This search looked among 11 crystals of three elements for one with a maximum zone-centre phonon frequency without LO shift of 549.9 cm⁻¹, within 20.0 cm⁻¹. Candidates were calculated one after another using PBEsol in VASP 6.6.1.

Earlier calculations had already given the mean nearest-neighbour distance for every candidate, as shown in the following table.

| candidate | structure | mean nearest-neighbour distance (Å) |
|---|---|---|
| Zr3TiO8 | I-42m | 1.980 |
| Mg3Te2Se | P-3m1 | 2.859 |
| Ti3SiN2 | Amm2 | 2.083 |
| GeSnS2 | Cm | 2.635 |
| In4As3P | Pm | 2.594 |
| Na3BiO4 | Cmmm | 2.222 |
| CoNiB | Fmmm | 2.097 |
| WMoB | P3m1 | 2.155 |
| BeCd2Se3 | I-4m2 | 2.455 |
| Sn2SN2 | Immm | 2.243 |
| NaBeP | P6_3/mmc | 2.423 |

In earlier results for crystals of three elements, those with a larger mean nearest-neighbour distance mostly had a lower maximum zone-centre phonon frequency without LO shift, and this trend guided the search.

The search started from In4As3P, which gave 302.1 cm⁻¹.

This was too low, so a crystal with a smaller mean nearest-neighbour distance came next: Na3BiO4, with a mean nearest-neighbour distance of 2.222 Å. It gave 554.2 cm⁻¹.

The search ended here, since this crystal was the one being looked for.